For HfO2 (P4_2/nmc) we are looking for the share of Hf replaced by Ti that gives a volume per atom of 11.202 Å³, with a tolerance of 0.050 Å³. The calculations use PBE in VASP. The settings we can run are 0, 25, 50, 75 and 100 %, and those are the only ones available to us.

Starting at 75 %, we get 10.449 Å³. The result is too low, and we need a second point to know which way to move. At 50 % we get 10.800 Å³. A straight line through the two most recent points crosses the target at about 21 %. Running at the nearest setting, 25 %, gives 11.052 Å³. A straight line through the last two runs reaches the target at about 10 %. The nearest setting we can use is 0 %, and it gives 11.225 Å³. That falls within the tolerance, so we are done.